I searched for the biaxial strain in the (0001) plane that gives GaInSb2 (P3m1) a mean nearest-neighbour distance of 2.710 Å, accepting a deviation of 0.002 Å. All runs used PBEsol with GPAW 26.7.0. No settings other than -1, 0, +1 and +2 % can be used for the runs.

At 0 %, the calculation gives 2.694 Å.

Because stretching a crystal usually moves its atoms apart, and the current value is too low, the appropriate next step is +1 %. The run there gives 2.704 Å.

A straight line through the last two runs reaches the target at about +1.6 %. The nearest available setting is +2 %, which gave 2.714 Å.

The search ends without a suitable setting. The target of 2.710 Å lies between the results for +1 % and +2 %, which are neighbouring settings, but neither result falls within the tolerance. The closer of the two is +2 %, with 2.714 Å. A linear interpolation between the two results reaches the target at roughly +1.6 %.